## The formation energy across crystals of space group Cmm2: a search for one value

Our goal is a formation energy of 0.121 eV/atom, within 0.030 eV/atom, among 10 crystals of space group Cmm2. We compute the formation energy of one candidate after another with LDA in CP2K.

We already know the volume per atom of each candidate from previous calculations. The values are as follows.

| candidate | volume per atom (Å³) |
|---|---|
| Si5GeSn2 | 22.780 |
| GaB3Sb2P2 | 16.277 |
| Si2Ge3Pb2C | 21.346 |
| MgSn5Se6 | 25.802 |
| Si5Sn2C | 19.563 |
| Si5Sn2Pb | 24.346 |
| CdSn5Se6 | 25.765 |
| Ge2Sn3C3 | 17.674 |
| Al2Ga2SbAs3 | 23.668 |
| AlIn3As2P2 | 24.801 |

The choice follows a trend seen in earlier results for crystals of space group Cmm2. Those with a larger volume per atom mostly have a lower formation energy.

1. The first candidate is CdSn5Se6. It gives −0.238 eV/atom.
2. Too low. A smaller volume per atom should help, so we try Si5GeSn2 (22.780 Å³) and get 0.102 eV/atom.

The result lies within the tolerance of the target, which makes this the crystal we seek.